For Al2Ag2SeS3 (C2), the goal is a minimum direct gap of 1.55 eV within 0.01 eV, and LDA calculations in GPAW are used to find the biaxial strain in the (001) plane that achieves it. The crystal structures used here had been relaxed beforehand with a different method, PBEsol. Runs were possible at -3, -1.5, 0, +1.5 and +3 % and at no other settings, which limits the question to these points.

Starting at -3 %, the calculation returns 1.64 eV.

With the first run at a limit of the range and its value too high, the search could move in one direction only. It turned next to 0 %, and the result was 1.51 eV.

Following a linear estimate of about -0.9 % from the last two runs, we take the closest available setting, -1.5 %, which gives 1.57 eV.

No setting reached the target. The neighbouring settings -1.5 % and 0 % bracket 1.55 eV, but neither result falls within the tolerance. The closer of the two is -1.5 %, at 1.57 eV, and a straight line between the two results reaches the target at about -1.0 %.

The following table summarizes each of the runs described above, listed in the order they were made.

\begin{tabular}{lr}
\hline
strain (\%) & minimum direct gap (eV) \\
\hline
-3 & 1.64 \\
0 & 1.51 \\
-1.5 & 1.57 \\
\hline
\end{tabular}